### Identification of a crystal with a specified elastic constant C11 among crystals of space group P4mm

An elastic constant C11 of 133.51 GPa, within 10.00 GPa, is the target of this search among 10 crystals of space group P4mm. For each candidate, the elastic constant C11 is obtained from a separate SevenNet-l3i5+D3(BJ) calculation in SevenNet 0.13.0. Below, each candidate is listed with its volume per atom from earlier calculations.

| candidate | volume per atom (Å³) |
|---|---|
| ScAl2GaN4 | 9.4 |
| RbNaHI | 33.2 |
| LuScBr2O2 | 18.7 |
| NaTi2BiO6 | 12.4 |
| Li2TaNbO6 | 12.7 |
| AgBiO2 | 15.2 |
| Ba2SnPbF8 | 17.8 |
| MgGeO3 | 11.5 |
| LuScI2O2 | 21.4 |
| Sr2HfTiO6 | 13.1 |

In earlier results for crystals of space group P4mm, the elastic constant C11 is mostly lower when the volume per atom is larger. The selection of candidates is based on this.

A first calculation is made for Sr2HfTiO6, yielding 287.31 GPa. This result is above the target, so a crystal with a larger volume per atom is taken next: LuScI2O2, whose volume per atom is 21.4 Å³. It gives 127.64 GPa. This is within the tolerance around the target of 133.51 GPa, so this crystal is the one sought. The search is ended after two runs.